The transverse strain of SnPb2Se2S (Immm) as a function of strain along [100] under uniaxial stress

At which strain along [100] under uniaxial stress does SnPb2Se2S (Immm) reach a transverse strain of -0.49 %, within 0.05 %? We answer this with PET-OMat-S calculations in UPET. The available settings are -1.5, -0.75, +0.75 and +1.5 %, and runs are limited to these.

The first run, at -1.5 %, gives 0.51 %. Next comes -0.75 %, chosen because a crystal that is stretched in one direction usually shrinks across it and the value so far is too high. This run gives 0.26 %. Next, a linear estimate: about +1.50 %. The nearest available setting is +1.5 %, and it gives -0.52 %. That is close enough to the target of -0.49 %, and the search stops here.